**A search over the strain along [0001] under uniaxial stress for the minimum direct gap of GaInS3 (R-3)**

The minimum direct gap of GaInS3 (R-3) depends on the strain along [0001] under uniaxial stress, and the task is to find the setting at which it equals 1.23 eV within 0.01 eV. All calculations use HSE06@PBE in GPAW. The crystal structures used here had been relaxed beforehand with PBE. Runs can be carried out only at -1.5, -0.75, 0, +0.75 and +1.5 %, so the answer has to be found among these settings.

The initial run is made at 0 % and gives 1.28 eV.
This is too high, and a single run does not show which way the setting should move, so a second run is made at +1.5 %. It gives 1.17 eV.
By a linear estimate from the two most recent runs, the target lies at about +0.68 %. The calculation at the nearest available setting, +0.75 %, gives 1.23 eV.
With this result the target of 1.23 eV is met within the tolerance, and the search ends.